Search among crystals of space group R-3 for a target minimum optical phonon frequency

Target: a minimum optical phonon frequency of 14 cm⁻¹, within 3 cm⁻¹. Candidates: 11 crystals of space group R-3. Each is calculated with PBEsol in the unnamed code, one at a time. The bulk modulus of each candidate is known from earlier calculations:

```
candidate  bulk modulus (GPa)
MgSiO3                 199.33
AlCuC2O6               109.79
InCuC2O6                96.81
ZrZnO3                 165.67
NbGaF6                   1.96
MnCoC2O6               115.47
MgGeS3                  76.70
GaCuC2O6               108.31
Ca2ScBiO6              125.32
MgGeSe3                 61.32
GaInF6                  25.83
```

In earlier results for crystals of space group R-3, bulk modulus and minimum optical phonon frequency mostly rise together. We pick candidates with this in mind.

First candidate: MgSiO3. Result: 279 cm⁻¹. To bring the value down, a crystal with a lower bulk modulus is chosen. This is NbGaF6 (1.96 GPa), which gives 12 cm⁻¹. This crystal is the one that was looked for.